The goal is to find, among 10 crystals with the rock-salt structure, one with a density of 5.00 g/cm³ ± 0.20 g/cm³. Each candidate is calculated with PET-MAD-S 1.6 in UPET 0.3.1. For all candidates, the mean atomic mass is known in advance:

| candidate | mean atomic mass (u) |
|---|---|
| ZnS | 49 |
| TiP | 39 |
| ZnTe | 96 |
| CaSe | 60 |
| ZnO | 41 |
| ZnSe | 72 |
| RbBr | 83 |
| TiSi | 38 |
| BiSb | 165 |
| PbTe | 167 |

Previous results for crystals with the rock-salt structure show mean atomic mass and density rising together in most cases, with a higher mean atomic mass usually paired with a higher density. This guides the selection. We start with ZnSe. Its density comes out as 6.38 g/cm³. The result is above the target. We move to a lower mean atomic mass and try TiSi (38 u), which gives 3.90 g/cm³. From a linear estimate, the target lies at a mean atomic mass of about 53 u. Among the candidates left, ZnS is closest with 49 u, giving 4.99 g/cm³. This crystal matches the target of 5.00 g/cm³, and the search ends after three runs.